Controlling the density of ZrSiC2 (Cm) with the strain along [001] under uniaxial stress: a worked exercise

The density of ZrSiC2 (Cm) depends on the strain along [001] under uniaxial stress. We look for the strain along [001] under uniaxial stress at which it equals 4.857 g/cm³, within 0.006 g/cm³. All runs use PBE in VASP. The calculations are limited to the settings -3, -2, -1 and 0 %.

Start with a run at 0 %. This gives 4.840 g/cm³. The value so far is too low. We know that stretching a crystal usually lowers its density. This tells us which side to search. The next setting is -2 %, and it gives 4.902 g/cm³.

From the last two points, a straight line predicts the target at roughly -0.5 %. We choose -1 %, which is closest. The result is 4.871 g/cm³. We cannot hit 4.857 g/cm³ with any available setting. The two neighbours -1 % and 0 % bracket it, but both fall outside the tolerance. The closer one is -1 %, which gives 4.871 g/cm³. By linear interpolation, the target corresponds to about -0.5 %.